Which biaxial strain in the (110) plane gives AlP (zinc blende) a density of 2.40 g/cm³? The tolerance is 0.01 g/cm³. Runs with TPSS in VASP settle this. Only the settings -2.4, -1.2, 0, +1.2 and +2.4 % are available for runs.

The first run, at 0 %, gives 2.33 g/cm³. It is known that stretching a crystal usually lowers its density. The value reached so far is too low. The next run therefore uses −2.4 %. Its result is 2.40 g/cm³. This is close enough to the target. No further runs are needed.